## Identifying a crystal with a given formation energy among crystals that contain gallium

We search 12 crystals that contain gallium for one with a formation energy of -0.5474 eV/atom to within 0.0300 eV/atom. Candidates are calculated one after another using r2SCAN+D4 in the unnamed plane-wave code. The table below lists the mean nearest-neighbour distance of the candidates, as obtained in earlier calculations.

```
candidate,structure,mean nearest-neighbour distance (Å)
Ga4TeSe2S,P3m1,2.45
AlGa2Cd3Bi3Te3,Cm,2.73
Be2GaCuS4,I-42m,2.16
GaIn2Sb3,P3m1,2.74
GaIn2N3,P3m1,2.04
GaAlP2,I-42d,2.36
Ga2Te5,I4/m,2.70
GaIn2P3,P3m1,2.45
Ga7As6P,R3m,2.42
ZnAlGaO4,Imma,1.93
Ga2PN,P3m1,2.06
GaIn2As3,P3m1,2.54
```

Among crystals that contain gallium, a larger mean nearest-neighbour distance has mostly gone together with a higher formation energy in earlier results, and the choice of candidates is guided by this.

A first calculation for GaIn2P3 yields -0.3820 eV/atom. Since the result is too high, the next candidate should have a smaller mean nearest-neighbour distance. We choose GaAlP2, with 2.36 Å, and obtain -0.6265 eV/atom. A linear estimate from the last two results places the target near a mean nearest-neighbour distance of 2.39 Å. The closest remaining candidate is Ga7As6P (2.42 Å), which yields -0.4539 eV/atom. For the wanted crystal, the guiding rule and the computed results point to a mean nearest-neighbour distance in the range from 2.36 Å to 2.42 Å. None of the candidates not yet tried lies within that range, and so the search stops after the three runs. The nearest value we obtained was -0.6265 eV/atom, for GaAlP2.